In this exercise, the substitution energy of 13 point defects in crystals that contain oxygen is calculated candidate by candidate with HSE06 in the unnamed code, until one is found at 3.1 eV within 0.4 eV.

For each candidate, the change in volume per atom has already been calculated. The table gives these values.

```
candidate,crystal structure,defect,change in volume (%)
IrO2,P4_2/mnm,"As-doped, cell of 24 atoms",5.7
SrTiO3,I4/mcm,"Ag-doped, cell of 40 atoms",1.1
Al4Bi2O9,Pbam,"Ge-doped, cell of 30 atoms",-1.0
SiO2,P4_12_12,"Zn-doped, cell of 24 atoms",1.2
Sr3Al2O6,I4/mmm,"P-doped, cell of 44 atoms",4.3
LaAlO3,R-3c,"Co-doped, cell of 40 atoms",1.2
ZnO,zinc blende,"Mn-doped, cell of 54 atoms",0.4
Li2O,Pnma,"Cd-doped, cell of 48 atoms",6.6
PbTiO3,P4mm,"Sc-doped, cell of 40 atoms",-0.8
In2Si2O7,C2/m,"Zn-doped, cell of 33 atoms",-0.6
CdSnO3,Pnma,"Bi-doped, cell of 40 atoms",2.0
SrO2,Cmcm,"Na-doped, cell of 48 atoms",-0.1
Sr3Ti2O7,I4/mmm,"P-doped, cell of 48 atoms",3.7
```

Among point defects in crystals that contain oxygen, a larger change in volume per atom has mostly gone together with a higher substitution energy in earlier results. We use this tendency to choose among the candidates.

1. We begin with Cd-doped Li2O, for which the calculation gives 5.2 eV.
2. Since the value is too high, the next candidate should have a smaller change in volume per atom. We choose As-doped IrO2 (5.7 %), which gives 3.8 eV.
3. This is too high, so a crystal with a smaller change in volume per atom is taken next: P-doped Sr3Al2O6, with a change in volume per atom of 4.3 %. It gives 7.7 eV.
4. For P-doped Sr3Al2O6, the value moved away from the target rather than toward it. The change in volume per atom is therefore not the only factor, and the search goes on. As the result is too high, we proceed to Zn-doped SiO2, whose change in volume per atom of 1.2 % is smaller. The calculation gives 10.3 eV.
5. The result for Zn-doped SiO2 has moved away from the target, contrary to the rule of thumb. Evidently the change in volume per atom is not all that determines the outcome. The search continues. Since the value is too high, the next candidate should have a smaller change in volume per atom. We choose Ge-doped Al4Bi2O9 (-1.0 %), which gives 0.4 eV.
6. Assuming a straight-line relation between the last two results, we arrive at a change in volume per atom of about -0.4 %. Taking Zn-doped In2Si2O7, at -0.6 % the nearest remaining, we find 3.3 eV.

The result matches the target of 3.1 eV within the tolerance, so this is the crystal we were looking for.